The target is a density of 4.41 g/cm³ for LiF (rock salt), to within 0.10 g/cm³. The setting varied is share of Li replaced by Cs, and each run uses PBEsol in VASP. Of all possible settings, only 0, 25, 50, 75 and 100 % are covered by calculations.

At 25 %, the starting point, the result is 2.88 g/cm³.

The result falls short of the target. To find the direction, a second run follows at 75 % and yields 4.17 g/cm³.

A further step in the same direction, to 100 %, returns 4.77 g/cm³.

No setting meets the target. Neighbouring settings 75 % and 100 % give results on either side of 4.41 g/cm³, both outside the tolerance. Of the two, 75 % comes closest with 4.17 g/cm³, and a linear interpolation places the target at about 85 %.